Screening of crystals of space group P3m1 that contain selenium for a target band gap

A band gap of 0.5 eV, to within 0.1 eV, is sought among 8 crystals of space group P3m1 that contain selenium. One candidate at a time is calculated with PBE in ABINIT. Structural relaxation was carried out in advance with PBEsol.

For each candidate, the mean atomic mass is available in advance, as shown below.

| candidate | mean atomic mass (u) |
|---|---|
| Cd5HgSe4S2 | 95.22 |
| Hg2TeSe | 151.94 |
| ZnCd5Se4S2 | 83.95 |
| Cd2TeSe | 107.85 |
| Cd3HgTe2SeS | 113.01 |
| ZnBeTeSe | 70.24 |
| CdHgTeSe | 129.89 |
| Cd3HgTe2Se2 | 118.87 |

In earlier results for crystals of space group P3m1 that contain selenium, the mean atomic mass and the band gap mostly change in opposite directions: a higher mean atomic mass is accompanied by a smaller band gap. The choice of candidates follows this trend. Starting with Cd3HgTe2Se2, the result is 0.0 eV. Too low a value calls for a lower mean atomic mass, and Cd5HgSe4S2, with 95.22 u, is calculated next, yielding 0.2 eV. The value falls short of the target. Next, ZnCd5Se4S2 is chosen for its lower mean atomic mass (83.95 u), and 0.7 eV is obtained. On the basis of the results obtained and the rule by which the search was guided, the wanted crystal is expected to have a mean atomic mass between 83.95 u and 95.22 u. No untried candidate falls within this range, and the search is therefore closed without a match. The closest result, 0.7 eV, was obtained for ZnCd5Se4S2.